### PdSeS (P2_1/c): adjusting share of Pd replaced by Pt to reach a target lattice parameter c

At which share of Pd replaced by Pt does the lattice parameter c of PdSeS (P2_1/c) reach 5.532 Å, within 0.002 Å? We answer this with PBEsol calculations in VASP. The settings available for the runs are 0, 25, 50, 75 and 100 %, and no others.

The first run, at 25 %, gives 5.569 Å. Too high so far. To learn which way to move, we add a run at 0 %, which gives 5.576 Å. The last step made things worse, so the next setting, 50 %, lies on the other side. It gives 5.546 Å. Following a straight line through the two latest results, the target should lie near 73 %. The run at 75 %, the nearest setting, gives 5.544 Å. We keep going in the same direction, to 100 %, since the last step did not go far enough. The result is 5.532 Å. This meets the target of 5.532 Å within the tolerance. The search is complete.